The lattice parameter c of In3AsP2 (Cm) should reach 7.35 Å within 0.03 Å. The share of In replaced by Al is varied to find the point. Method: GFN1-xTB, program: tblite. Calculations can be done for 0, 66.7, 83.3 and 100 % and for no other settings.

Run 1, at 66.7 %: 6.92 Å. This is too low. One run does not show which way to go, so a second run is made at 0 %. It gives 7.35 Å. This is close enough. The search is complete after two runs.